On the biaxial strain in the (0001) plane required for a given mean nearest-neighbour distance of LiTaO3 (R3c)

At which biaxial strain in the (0001) plane does the mean nearest-neighbour distance of LiTaO3 (R3c) come to 1.9549 Å, within 0.0020 Å? Calculations with PBEsol, carried out in Quantum ESPRESSO 7.5, are used to answer this. Runs are possible at -1.2, 0, +1.2 and +2.4 %, and at no intermediate or other setting.

The search begins at 0 %, where the result is 1.9442 Å. It is known that stretching a crystal usually moves its atoms apart. As the value so far is too low, the next setting lies on the side this indicates, and the run at +2.4 % gives 1.9662 Å.

The straight line through the two most recent results meets the target at roughly +1.2 %. At +1.2 %, the nearest setting available, the result is 1.9550 Å. The result agrees with the target of 1.9549 Å within the tolerance, so the search is complete after three runs.